### Screening crystals that contain arsenic for a chosen mean nearest-neighbour distance

Which of 13 crystals that contain arsenic has a mean nearest-neighbour distance of 2.5070 Å, within 0.0200 Å? The search answers this by calculating one candidate at a time with PBEsol in VASP. The table below lists the known mean atomic mass of each candidate.

| candidate | structure | mean atomic mass (u) |
|---|---|---|
| GaIn3As3P | Pmm2 | 83.74 |
| Al8BiAs7 | Pmm2 | 59.33 |
| GaTlAsP | Pmm2 | 95.00 |
| Nb2V2Si4As3P | I4mm | 54.65 |
| Ca3TaAs2C | P-6m2 | 66.15 |
| GaIn2SbAs2 | P3m1 | 95.16 |
| Ga4As2PN | Aem2 | 59.21 |
| AlIn4Sb4As | R-3m | 104.82 |
| In3SbAs2 | Imm2 | 102.68 |
| CeIrAs | P6_3/mmc | 135.75 |
| Al2In2As3N | R3m | 65.30 |
| Al2Ga5Bi3As4 | R3m | 94.94 |
| LuAsS4 | I4_1/amd | 63.02 |

Among crystals that contain arsenic, a higher mean atomic mass mostly goes with a larger mean nearest-neighbour distance. The search uses this to pick candidates.

Candidate 1 is AlIn4Sb4As, with a mean nearest-neighbour distance of 2.9014 Å. The result is too high. So the search turns to a lower mean atomic mass. The choice is Ga4As2PN, at 59.21 u. Its result is 2.1495 Å. A linear estimate gives about 80.90 u for the mean atomic mass. Among the remaining crystals, GaIn3As3P at 83.74 u is nearest. It gives 2.5154 Å. This value is close enough to the target. No further crystal is checked.